Among 14 crystals that contain tantalum, the aim was a density of states near the Fermi level of 0.87 states/eV per atom to within 0.03 states/eV per atom. Each candidate was calculated in turn with PBEsol in GPAW 26.7.0. The table gives the mean atomic mass of each candidate, known in advance.

| candidate | structure | mean atomic mass (u) |
|---|---|---|
| TiTaCoRu | P4mm | 97 |
| TaWC2 | P-6m2 | 97 |
| TaNbAl6 | C2/m | 54 |
| TaNb4N5 | Amm2 | 62 |
| Sr2TaRuO6 | P4/mmm | 55 |
| ZrTaSi4 | F222 | 64 |
| TiTaAlC | P-3m1 | 67 |
| TaVCo4 | F-43m | 78 |
| TaV2N3 | P-3m1 | 54 |
| TaNiH | Amm2 | 80 |
| TaSi3Ge3C | Pmm2 | 62 |
| TaNbWSi6 | Fmm2 | 70 |
| TaNbW2 | P4/mmm | 160 |
| TiTaAl2 | I4/mmm | 71 |

For crystals that contain tantalum, a higher mean atomic mass had mostly come with a higher density of states near the Fermi level in earlier results, so the search followed that trend.

The density of states near the Fermi level of TaNbWSi6, the first candidate, was 0.26 states/eV per atom. Too low: the next choice was TiTaCoRu, whose mean atomic mass was higher at 97 u. The result was 0.87 states/eV per atom. This was the crystal being looked for, and the search ended there.